Tuning the minimum direct gap of AlGa2As3 (Imm2) by biaxial strain in the (001) plane

The aim here is a minimum direct gap of 1.48 eV for AlGa2As3 (Imm2), accurate to 0.03 eV, and the setting to vary is the biaxial strain in the (001) plane. All runs use HSEsol in VASP 6.6.1. The geometry of each crystal comes from an earlier relaxation with PBEsol. We should keep in mind that runs can only be made at the following settings: -1.6, -0.8, 0, +0.8 and +1.6 %.

The first calculation is done at 0 %. It gives 1.67 eV. We are too high, but one run does not show which direction lowers the value. A second run at −0.8 % gives 1.71 eV. Since the change went the wrong way, the next run goes to the other side, at +0.8 %, and yields 1.54 eV. The straight line through the two most recent results crosses the target close to +1.36 %. So we run at +1.6 %, the nearest setting, and get 1.41 eV. So the search stops short. The results for +0.8 % and +1.6 %, which are adjacent settings, bracket the target of 1.48 eV, but neither is close enough. Of the two, +0.8 % comes nearer, at 1.54 eV. Drawing a straight line between them, the target would be reached at about +1.17 %.

The table below lists every run described above, in the order in which they were made.

```
strain (%)  minimum direct gap (eV)
0                              1.67
−0.8                           1.71
0.8                            1.54
1.6                            1.41
```